Selecting one of the crystals of three elements by its Fermi velocity

We looked for a crystal with a Fermi velocity of 8.5 ×10⁵ m/s, within 0.3 ×10⁵ m/s, among 9 crystals of three elements. Each candidate was calculated in turn with PBE in SIESTA 5.4.2. For every candidate, the mean atomic mass had been known beforehand. The values are given below.

| candidate | structure | mean atomic mass (u) |
|---|---|---|
| FeNi2Pt | P-3m1 | 92.1 |
| CoNi2Pt | R3m | 92.8 |
| InPdSn | P3m1 | 113.3 |
| AlInP2 | R-3m | 50.9 |
| CoNiCu2 | P3m1 | 61.2 |
| CdAg2Au | P3m1 | 131.3 |
| NaRhO2 | R-3m | 39.5 |
| ZrVN2 | P-6m2 | 42.5 |
| MgCoO2 | R-3m | 28.8 |

The selection was guided by earlier results for crystals of three elements, in which the Fermi velocity was mostly higher where the mean atomic mass was higher. The first crystal calculated was AlInP2. Its Fermi velocity came out at 5.6 ×10⁵ m/s. As the value was below the target, CoNi2Pt was calculated next, having a higher mean atomic mass, 92.8 u. It gave 2.9 ×10⁵ m/s. The calculation for CoNi2Pt went against the rule of thumb and led away from the target. Evidently more than the mean atomic mass mattered. The search went on. Since the result was too low, the search moved to CdAg2Au, a crystal with a higher mean atomic mass of 131.3 u. Its value was 11.2 ×10⁵ m/s. A straight line through the two most recent results met the target at a mean atomic mass of about 118.8 u. Since InPdSn came nearest with 113.3 u, it was taken next and gave 8.4 ×10⁵ m/s. This crystal was therefore the one sought, and the search ended after four runs.